## Locating the pressure at which TiSiO4 (F-43m) reaches a target mean nearest-neighbour distance

Using MACE-MPA-0+D3(BJ) in MACE 0.3.16, we look for the pressure at which the mean nearest-neighbour distance of TiSiO4 (F-43m) equals 1.6499 Å to within 0.0020 Å. Keep in mind that calculations can be run only at 0, 2, 4 and 6 GPa, so the answer has to be one of these settings.

A first run at 0 GPa yields 1.6550 Å.

The result so far is too high, and pressure usually brings the atoms closer together. On that basis the search continues with 4 GPa, which returns 1.6366 Å.

Following a straight line through the last two runs leads to roughly 1.1 GPa. The closest available setting, 2 GPa, yields 1.6455 Å.

Settings 0 GPa and 2 GPa bracket the target of 1.6499 Å, but neither result lies within the tolerance, and there is no available setting between them. The best we can report is 2 GPa, which gave 1.6455 Å. Linear interpolation between the two places the target at about 1.1 GPa.